For InCuAu (Cmcm), runs with PBE in SIESTA were used to locate the biaxial strain in the (001) plane that gives a mean nearest-neighbour distance of 2.7794 Å ± 0.0040 Å. Results exist for the settings -2, -1, 0, +1 and +2 % only. Intermediate settings were not computed.

Starting at 0 %, the value obtained is 2.7884 Å. As stretching a crystal usually moves its atoms apart, and the value obtained so far was too high, the search continued with -1 %. The result was 2.7668 Å. The closest result, 2.7884 Å, was obtained with 0 %, but it is not within the tolerance. Neither is the result of the neighbouring setting. The two settings, -1 % and 0 %, give values on either side of 2.7794 Å, and a linear estimate places the target at approximately -0.4 %.